We searched 9 crystals that contain hafnium for one with a maximum zone-centre phonon frequency without LO shift of 601.00 cm⁻¹, within 20.00 cm⁻¹, computing the maximum zone-centre phonon frequency without LO shift of each candidate in turn with AM05 in SIESTA.

Earlier calculations give the volume per atom of each candidate, listed below.

| candidate | structure | volume per atom (Å³) |
|---|---|---|
| MgHfTiPbO6 | F-43m | 12.623 |
| HfPtGe | half-Heusler | 19.020 |
| HfN | rock salt | 11.411 |
| HfTaC2 | P4/mmm | 11.485 |
| HfWO4 | P4/mmm | 10.220 |
| HfSi | Cmmm | 16.943 |
| Hf2Ag | I4/mmm | 19.794 |
| HfPbO3 | cubic perovskite | 14.025 |
| CaHfO3 | cubic perovskite | 13.531 |

The choice is guided by earlier results for crystals that contain hafnium, in which a larger volume per atom mostly came with a lower maximum zone-centre phonon frequency without LO shift. For HfPtGe, the first candidate, the maximum zone-centre phonon frequency without LO shift is 178.66 cm⁻¹. The value is below the target, and the next candidate therefore has a smaller volume per atom. For MgHfTiPbO6, with 12.623 Å³, the result is 871.99 cm⁻¹. The last two results, taken on a straight line, call for a volume per atom near 15.123 Å³, and the best match remaining, HfPbO3 with 14.025 Å³, gives 571.33 cm⁻¹. A linear estimate from the last two results points to a volume per atom of about 13.887 Å³. Among those left, CaHfO3 (13.531 Å³) is closest, with a result of 628.04 cm⁻¹. Taken together, the results so far and the rule guiding the search place the wanted crystal at a volume per atom between 13.531 Å³ and 14.025 Å³, but none of the remaining untried candidates falls in that range. The closest result was that of CaHfO3, at 628.04 cm⁻¹, so the search ends here after four runs without a match.